# Screening films with (11-20) faces by ionisation energy

We look for an ionisation energy of 6.2 eV, within 0.1 eV, among 11 films with (11-20) faces, calculating one candidate at a time with LDA in SIESTA. The structures used here come from an earlier relaxation with PBE, a different method.

From earlier calculations we already know the band gap for each candidate:

| candidate | crystal structure | film | band gap (eV) |
|---|---|---|---|
| MgCdTe2(11-20) | P3m1 | 7.0 Å | 2.2 |
| NaS(11-20) | P6_3/mmc | 6.8 Å | 1.1 |
| Sr3Hg2PbCl12(11-20) | – | 8 Å, Hg at the surface | 2.4 |
| Ga3SbAsP(11-20) | P3m1 | 6.2 Å | 0.3 |
| LiTaO3(11-20) | R3c | 7.8 Å | 2.9 |
| Y2Al2SeO5(11-20) | – | 11 Å, Se at the surface | 2.6 |
| Ga3InSb4(11-20) | R3m | 4.5 Å | 1.0 |
| K4BeAsP(11-20) | R3m | 11.3 Å | 0.5 |
| AlGaSbP(11-20) | R3m | 4.1 Å | 1.6 |
| Al2InSb3(11-20) | P3m1 | 6.7 Å | 0.2 |
| ZnSiN2(11-20) | R3m | 9.3 Å | 1.3 |

In earlier results for films with (11-20) faces, the ionisation energy mostly rises with the band gap, so a larger band gap points to a higher ionisation energy. This guides our choice.

1. The first candidate is Ga3InSb4(11-20), with an ionisation energy of 4.9 eV.
2. Since the value is too low, the next candidate has a larger band gap: AlGaSbP(11-20) with 1.6 eV, giving 5.4 eV.
3. Fitting a straight line to the last two points suggests a band gap of about 2.6 eV. The candidate closest to that is Y2Al2SeO5(11-20) (2.6 eV): 7.1 eV.
4. The last two results give a linear estimate of about 2.1 eV for the band gap. Of the remaining crystals, MgCdTe2(11-20), at 2.2 eV, is nearest, and it gives 5.8 eV.
5. A straight line through the last two results puts the target at a band gap of about 2.3 eV. Of the crystals left, Sr3Hg2PbCl12(11-20) (2.4 eV) comes nearest, and it gives 6.5 eV.

The search ends here without a match. From the results so far and the search rule, the crystal we want should have a band gap between 2.2 eV and 2.4 eV, but none of the untried candidates falls in that range. The closest result was that of Sr3Hg2PbCl12(11-20), at 6.5 eV.